The aim is to find the pressure at which Ni3Ge (Cu3Au type) has a volume per atom of 10.883 Å³ to within 0.020 Å³. Each run is an AM05 calculation in SIESTA 5.4.2. Runs are restricted to 0, 2, 4, 6 and 8 GPa, with no intermediate settings possible.

Starting from 0 GPa gives 10.970 Å³.

The value so far is too high. Since pressure lowers the volume per atom, the next run uses 2 GPa, which gives 10.882 Å³.

This meets the target within the tolerance, which ends the search.